### Screening of crystals of three elements for volume per atom

Among 9 crystals of three elements, a crystal with a volume per atom of 10.6 Å³ within 0.4 Å³ is sought. The volume per atom is obtained for one candidate after another from PBE calculations in the unnamed plane-wave code.

Known values of the mean atomic mass for the candidates are as follows.

| candidate | structure | mean atomic mass (u) |
|---|---|---|
| Zn2CuAu | Heusler | 97.8 |
| MgSnO3 | R-3 | 38.2 |
| Cr2MoSi6 | C222 | 40.9 |
| CdHgS2 | P4/mmm | 94.3 |
| ZrSiO4 | Cmmm | 30.6 |
| MgSnN2 | R3m | 42.8 |
| Co2PtSi6 | Immm | 53.5 |
| MoSn3S8 | R-3m | 59.0 |
| TiRuO3 | R3c | 39.4 |

Previous results for crystals of three elements suggest that a higher mean atomic mass is mostly accompanied by a larger volume per atom. The next candidate is chosen on this basis.

For CdHgS2, the first candidate, the calculated volume per atom is 21.2 Å³. Since the result exceeds the target, the next candidate should have a lower mean atomic mass. This is Cr2MoSi6 (40.9 u), which gives 12.5 Å³. The result lies above the target, so ZrSiO4 is taken next because of its lower mean atomic mass of 30.6 u. It gives 10.5 Å³. The search is therefore complete, with this crystal as the result after three runs.